At which biaxial strain in the (0001) plane does the mean nearest-neighbour distance of ScAl2BiO6 (R3) reach 1.9762 Å, within 0.0020 Å? This is determined by calculations with r2SCAN in VASP. No settings other than 0, +1, +2 and +3 % were considered in the calculations.

A first run is made at 0 %. It gives 1.9537 Å. The next run used +1 %, which gave 1.9653 Å. This setting was chosen on the side indicated by physics, since stretching a crystal usually moves its atoms apart and the preceding value was too low.

The last two runs, joined by a straight line, place the target at about +1.9 %. At +2 %, the nearest setting available, 1.9768 Å is obtained. This value lies within the tolerance, so the search was concluded after three runs.

For reference, all runs are collected below in the order in which they were performed.

```
strain (%)  mean nearest-neighbour distance (Å)
0                                        1.9537
1                                        1.9653
2                                        1.9768
```